**Finding a crystal with a chosen effective electron mass among crystals of three elements**

We look for a crystal with an effective electron mass of 0.515 mₑ, give or take 0.010 mₑ, among 12 crystals of three elements. The calculations use TASK in GPAW and are done for one candidate at a time. Before these calculations, the structures were relaxed with a different method, r2SCAN.

We start from known values. The minimum direct gap of each candidate has been calculated before, and the table shows the results.

| candidate | minimum direct gap (eV) |
|---|---|
| TaRuAs (half-Heusler) | 1.8 |
| CsGeCl3 (cubic perovskite) | 1.4 |
| SrHfO3 (cubic perovskite) | 5.4 |
| Be4Te3Se (P-4m2) | 3.1 |
| GaBAs2 (P-4m2) | 1.3 |
| AgPO3 (R-3) | 2.4 |
| SrSnO3 (cubic perovskite) | 3.8 |
| Ca3Te2Se (P-6m2) | 3.8 |
| TaRuBi (half-Heusler) | 1.4 |
| Al2SbAs (Pmn2_1) | 1.8 |
| RbMgSb (P4/nmm) | 2.7 |
| MgGeN2 (R-3m) | 4.4 |

Among crystals of three elements, a larger minimum direct gap mostly goes with a larger effective electron mass, according to earlier results. This helps us choose the next candidate.

Starting with TaRuAs, we find an effective electron mass of 0.322 mₑ.

We are below the target, so we move to Ca3Te2Se, with a larger minimum direct gap of 3.8 eV. Its result is 0.521 mₑ.

This crystal meets the requirement, and we stop here after two runs.